We look for the thickness of a hydrogen-capped film with (111) faces that brings the ionisation energy of Si (diamond) to 4.84 eV (tolerance 0.01 eV), using PBE in VASP. Runs are possible only at 9.5, 12.6, 15.8 and 18.9 Å.

The first run, at 15.8 Å, gives 4.75 eV. The value lies below the target, and a single point gives no direction. We therefore try 18.9 Å and get 4.73 eV. The value moved away from the target. We turn around and try 12.6 Å, which gives 4.79 eV. The last step went the right way but not far enough, so the next run goes on to 9.5 Å. It gives 4.84 eV. The value falls within the tolerance. No further run is needed.